This search looks among 15 crystals that contain antimony for one with a density of 4.57 g/cm³, within 0.10 g/cm³. Candidates are calculated one by one with optB88-vdW in VASP 6.6.1.

The table below gives the mean atomic mass of each candidate, which is already known.

| candidate | structure | mean atomic mass (u) |
|---|---|---|
| Sb4PI | P4mm | 107 |
| BSbN2 | P-6m2 | 40 |
| Al2InSb2As | P3m1 | 81 |
| Sb2TeSe2 | R-3m | 106 |
| GeBi3SbS7 | P3m1 | 87 |
| MgSb2O6 | C2/m | 40 |
| NbSbCl | P3m1 | 83 |
| Sb2Se3 | R-3m | 96 |
| Al2SbAs | P3m1 | 63 |
| Li2NbSbO6 | R3 | 32 |
| YScSb4 | Amm2 | 103 |
| AuSb2 | fluorite | 147 |
| PdSb2 | Pa-3 | 117 |
| AlGaSbAs | I2_12_12_1 | 73 |
| AlIn2SbAs2 | Imm2 | 88 |

For crystals that contain antimony, earlier results link the mean atomic mass and the density. A higher mean atomic mass mostly means a higher density. The choice of candidates follows this rule. Al2SbAs is the first candidate. It gives 3.90 g/cm³. The result is below the target. The next choice is Al2InSb2As, with a higher mean atomic mass of 81 u. It gives 4.54 g/cm³. This matches the target of 4.57 g/cm³. The search stops with this crystal.